For ZnO (wurtzite), we search for the pressure that gives a band gap of 0.72 eV, within 0.01 eV. Each run uses PBE in VASP. We pick the answer from 0, 5, 10 and 20 GPa, because those are the only settings we can run.

We begin with 5 GPa, which gives 0.77 eV. This is too high, and one run does not show which way to go, so we try 10 GPa next. It gives 0.82 eV. From the last two runs, a linear estimate gives about 0.0 GPa. The nearest setting we can use is 0 GPa, and it gives 0.72 eV. That is within the tolerance, so no further runs are needed.

For reference, the next table shows each run from this page in the order in which it was made.

\begin{tabular}{lr}
\hline
pressure (GPa) & band gap (eV) \\
\hline
5 & 0.77 \\
10 & 0.82 \\
0 & 0.72 \\
\hline
\end{tabular}